## Finding the pressure that gives Si5C3 (R3m) a chosen volume per atom

What pressure gives Si5C3 (R3m) a volume per atom of 11.09 Å³, within 0.01 Å³? PBE+D3(BJ) calculations in CP2K 2026.2 provide the answer. The choice is limited to 0, 1, 2 and 3 GPa, since runs are possible only there.

The first result, at 0 GPa, is 11.27 Å³. So far the result is too high, and pressure lowers the volume per atom. The search therefore continues with 1 GPa, giving 11.18 Å³. By a straight line through the last two points the target lies at about 2.0 GPa. The run at 2 GPa, nearest to it, gives 11.09 Å³. The result is within the tolerance, and no further run is needed.